From 11 crystals that contain oxygen, a crystal with a density of 8.40 g/cm³, within 0.20 g/cm³, is to be found. Candidates are calculated singly with MACE-MPA-0 in MACE 0.3.16.

The candidates are listed with their known mean atomic mass.

```
candidate,structure,mean atomic mass (u)
HfTiV2O8,Immm,38.0
Si2GeSn3O12,P1,37.6
MgZnGeO3,P3m1,35.1
Hf4Ti2SiGeO16,Pmmm,48.6
AlBiO3,I4/mcm,56.8
CsNaNb2O6,P4/mmm,43.8
KLiTa2O6,R3,50.4
KHf2BiO6,I-42m,70.1
Sr2HfGeO6,Fm-3m,52.2
LiHf2InO6,Pmm2,57.5
SnCO4,P4/nbm,32.5
```

The choice is guided by a trend seen in earlier results for crystals that contain oxygen: the mean atomic mass and the density mostly rise together. KLiTa2O6 is calculated first, giving 6.51 g/cm³. Since the value is too low, KHf2BiO6 is calculated next for its higher mean atomic mass of 70.1 u. The result is 8.45 g/cm³. The search among the crystals ends here, since this one fulfils the condition.